A crystal with a given volume per atom among crystals that contain cobalt

We search 8 crystals that contain cobalt for a volume per atom of 15.1 Å³, within 0.3 Å³. Each candidate is calculated in turn with PBE in VASP. We already have the mean atomic mass for every candidate, as follows.

| candidate | structure | mean atomic mass (u) |
|---|---|---|
| CoNiTe2 | P-3m1 | 93.2 |
| Co2Ni2Si3Ge | P1 | 49.0 |
| VCo2Si | Heusler | 49.2 |
| ZnGa11Co4 | P2/m | 66.8 |
| CoPtMo2Si8 | P2/m | 55.9 |
| Ba2Mg3ZrHfCo2 | Pm | 81.7 |
| V10CoBiSb4 | I422 | 79.0 |
| CoPtAsI | P3m1 | 114.0 |

Earlier data on crystals that contain cobalt show a trend. A higher mean atomic mass mostly comes with a larger volume per atom.

First candidate: VCo2Si. Result: 11.4 Å³.

This is too low. A crystal with a higher mean atomic mass is next: ZnGa11Co4, with 66.8 u. It gives 15.9 Å³.

To bring the value down, a crystal with a lower mean atomic mass is chosen. This is CoPtMo2Si8 (55.9 u), which gives 15.2 Å³.

The result for CoPtMo2Si8, 15.2 Å³, lies within tolerance of the target. The search ends here.